For BaPd2Sb2 (P4/mmm), which biaxial strain in the (001) plane gives a density of 7.79 g/cm³, within 0.02 g/cm³? Each run is a PBEsol calculation in CP2K 2026.2. The calculations can be done at -2, -1, 0, +1 and +2 % and at no other setting.

The search begins at 0 %, with a result of 7.66 g/cm³. Because stretching a crystal usually lowers its density and the current value is too low, the next setting to try is −1 %. This yields 7.73 g/cm³.

By a linear estimate the target lies near −1.9 %. The nearest setting available is −2 %. Result: 7.79 g/cm³. The tolerance is met. The search stops here.